r2SCAN calculations in GPAW are used to find the share of Se replaced by S that gives Tl3AsSe3 (R3m) a formation energy of -0.3843 eV/atom. A result within 0.0020 eV/atom counts as a match. No setting other than 0, 33.3, 66.7 and 100 % is open for a run.

Starting at 100 % gives a value of -0.4064 eV/atom.

An extreme setting was tried first. The value it gave was too low. Only one direction is left open. With 66.7 %, the value is -0.3938 eV/atom.

The next setting comes from a straight line through the last two runs, which gives about 42 %. The nearest available choice is 33.3 %. The run there gives -0.3836 eV/atom.

The search ends here, after three runs. The result is within the tolerance.

All runs described above are listed below in the order they were made.

| share replaced (%) | formation energy (eV/atom) |
|---|---|
| 100 | -0.4064 |
| 66.7 | -0.3938 |
| 33.3 | -0.3836 |